### Selection of crystals of space group Immm by Fermi velocity

Among 10 crystals of space group Immm, a crystal with a Fermi velocity of 7.2 ×10⁵ m/s within 0.1 ×10⁵ m/s is sought. The Fermi velocity is obtained for one candidate after another from LDA calculations in VASP.

Values of the mean nearest-neighbour distance from earlier calculations are available for all candidates and are tabulated below.

| candidate | mean nearest-neighbour distance (Å) |
|---|---|
| WMo3 | 2.7044 |
| NiRu2 | 2.5673 |
| NbMo3 | 2.7111 |
| NiCu2 | 2.4533 |
| HfSi2 | 2.6626 |
| MgAg2 | 2.8167 |
| NiIr2 | 2.5854 |
| VMo3 | 2.6540 |
| TiMo3 | 2.6655 |
| VNi2 | 2.4621 |

The selection relies on a trend seen in earlier results for crystals of space group Immm: those with a larger mean nearest-neighbour distance mostly have a higher Fermi velocity.

Starting with NiCu2, the calculation yields a Fermi velocity of 4.9 ×10⁵ m/s. The result lies below the target, so NiRu2 is taken next because of its larger mean nearest-neighbour distance of 2.5673 Å. It gives 3.9 ×10⁵ m/s. Contrary to the rule of thumb, the result for NiRu2 is further from the target than before. This shows that the mean nearest-neighbour distance is not all that matters, and the search goes on. Since the result falls short of the target, the next candidate should have a larger mean nearest-neighbour distance. This is WMo3 (2.7044 Å), which gives 7.1 ×10⁵ m/s. This is the crystal in question, and no further candidates are examined.